The search covers 13 crystals of space group Amm2 that contain silicon, looking for a density of 6.2 g/cm³ within 0.3 g/cm³. I calculated the density for one candidate at a time, with PBE in VASP.

What we did know from the start is the mean atomic mass of each crystal:

| candidate | mean atomic mass (u) |
|---|---|
| VSi | 39.5 |
| WMoSi3Ge | 72.8 |
| Pt3Si3BC | 86.5 |
| ZrTaSi4 | 64.1 |
| HfCoSi4 | 58.3 |
| ZrW3Si8 | 72.3 |
| V2SiGe3 | 58.0 |
| Si2Pb3C3 | 89.2 |
| Y2Al2SiGe | 55.4 |
| HfTiSi4 | 56.4 |
| W2SiGe3 | 102.3 |
| PtWSi | 135.7 |
| Pd5PtSi2Ge | 95.1 |

A helpful pattern from earlier work on crystals of space group Amm2 that contain silicon is that those with a higher mean atomic mass mostly have a higher density. We can use that to decide which candidate to try.

Starting with Pd5PtSi2Ge, the calculated density is 10.6 g/cm³. The result is above the target. I therefore moved to a crystal with a lower mean atomic mass, namely Y2Al2SiGe (55.4 u), which gives 4.6 g/cm³. A linear estimate from the last two runs gives a mean atomic mass of roughly 66.0 u. The nearest crystal still available is ZrTaSi4 (64.1 u), with a result of 6.7 g/cm³. A straight line through the last two results puts the target at a mean atomic mass of about 62.0 u. Of the crystals left, HfCoSi4 comes nearest (58.3 u), and it gives 6.8 g/cm³. The result for HfCoSi4 moved away from the target, against the rule of thumb, so the mean atomic mass is not all that counts. The search goes on. A lower mean atomic mass is needed after this high result, and HfTiSi4, at 56.4 u, is calculated next, giving 6.1 g/cm³. That does it: HfTiSi4 gives 6.1 g/cm³, within range of 6.2 g/cm³, after five runs in total.